A crystal with a chosen Debye temperature among crystals that contain nickel

The task in this entry is to find, among 12 crystals that contain nickel, one whose Debye temperature is 352.33 K within 8.00 K. Each candidate is calculated separately with SevenNet-0 in SevenNet. The following table collects the volumes per atom of the candidates, taken from earlier calculations.

| candidate | volume per atom (Å³) |
|---|---|
| CoNi3Pd4 (R-3m) | 13.427 |
| NiCu2Ag (P4mm) | 13.116 |
| Ti2MnNi3O8 (R-3m) | 10.966 |
| Ni3PdSi8 (Cmmm) | 14.066 |
| Ti2FeNiO6 (R3) | 10.648 |
| Ni2Pt2SiGe3 (Pm) | 14.903 |
| V3Ni (Pm-3n) | 12.808 |
| Co2NiPt3 (C2/m) | 13.617 |
| MnCoNi6 (P4/mmm) | 11.033 |
| InNi2Sb (Pmn2_1) | 16.566 |
| Al4CoNi2Ru (R-3m) | 12.409 |
| Ni3RuSi4 (R3) | 11.933 |

Earlier results for crystals that contain nickel show that those with a larger volume per atom mostly have a lower Debye temperature, and I use this to guide the choice.

Beginning with CoNi3Pd4, I get 316.57 K.

To bring the value up I take V3Ni, whose volume per atom of 12.808 Å³ is smaller. It yields 355.45 K.

This crystal meets the target of 352.33 K, so the search ends here.